# Search over pressure for a target lattice parameter a in Pt2SiGe (P4/mmm)

This section follows a search for the pressure that brings the lattice parameter a of Pt2SiGe (P4/mmm) to 2.9571 Å, with a tolerance of 0.0030 Å, based on PET-OMat-S runs in UPET. Runs are available at 0, 2, 4 and 8 GPa and at no other settings, which means the setting in question can only be one of these.

A first calculation at 4 GPa yields 2.9822 Å. It is known that pressure usually shortens the lattice parameters. With the current value too high, this pointed the search toward 8 GPa, and the run there gave 2.9556 Å.

The result is within the tolerance of the target, which concludes the search. Between the runs, a value of exactly 2.9571 Å would correspond to about 7.77 GPa.